To determine which of 13 crystals of space group I4_1/amd has a density of 3.8 g/cm³ (tolerance 0.2 g/cm³), successive PBE calculations were performed in VASP, one candidate at a time.

The candidates and their known mean atomic masses are listed in the table below.

| candidate | mean atomic mass (u) |
|---|---|
| YVO4 | 34 |
| LiAg | 57 |
| NaBiO2 | 66 |
| HfTa | 180 |
| ScAsO4 | 31 |
| CeVO4 | 43 |
| LiAlO2 | 16 |
| LiErO2 | 52 |
| SiO2 | 20 |
| TmVO4 | 47 |
| TiO2 | 27 |
| Mo2P | 74 |
| NaBiS2 | 74 |

Among crystals of space group I4_1/amd, earlier results show that a higher mean atomic mass generally goes with a higher density. This trend guided the choice of candidates.

NaBiS2 was calculated first, with a density of 5.1 g/cm³. The result lies above the target. The next candidate, LiAg, has a lower mean atomic mass (57 u) and gave 5.8 g/cm³. The calculation for LiAg moved the result in the wrong direction, showing that other factors besides the mean atomic mass play a part. The search went on. Since the value was too high, ScAsO4 was calculated next, its mean atomic mass of 31 u being lower. The result was 4.2 g/cm³. A linear estimate based on the two latest results puts the target near a mean atomic mass of 24 u. The nearest remaining candidate is TiO2, with 27 u, which yielded 3.8 g/cm³. As the value lies within the tolerance, this is the crystal sought, found after four runs.